# Search over share of Zn replaced by Mg for a target volume per atom in ZnCdO2 (Cm)

At which share of Zn replaced by Mg does ZnCdO2 (Cm) attain a volume per atom of 13.72 Å³, within 0.01 Å³? The question was addressed by a series of PBEsol calculations in GPAW. The runs are restricted to the settings 0, 25, 50, 75 and 100 %.

The first setting tested was 25 %, giving 13.75 Å³.

A value above the target was obtained, and one run alone gives no direction, so 50 % was tried next, with the result 13.77 Å³.

As the value moved away from the target, a setting on the opposite side, 0 %, was tried next, yielding 13.72 Å³.

With this result inside the tolerance, the search was concluded after three runs.